### Tuning the lattice parameter a of Si3N4 (I-43d) through the pressure

To find the pressure at which Si3N4 (I-43d) attains a lattice parameter a of 6.3562 Å, within 0.0070 Å, we performed a series of PBE calculations with VASP. Since runs are possible only at 0, 5, 10, 15 and 20 GPa, the answer is restricted to these values.

The first calculation, at 0 GPa, gives 6.4881 Å. It is known that pressure usually shortens the lattice parameters. As the current result was too high, this pointed to 10 GPa as the next setting, and the run there gave 6.4084 Å.

The straight line defined by the last two results crosses the target at approximately 16.5 GPa, so the next run was made at 15 GPa, the nearest available setting. It yields 6.3723 Å. Although the change went the right way, it was too small, and the next calculation was therefore made further on, at 20 GPa. It yields 6.3383 Å. The search ended without a suitable setting. The results for the neighbouring settings 15 GPa and 20 GPa bracket the target of 6.3562 Å, but neither lies within the tolerance. The closer of the two is 15 GPa, at 6.3723 Å, and linear interpolation between them places the target at about 17.4 GPa.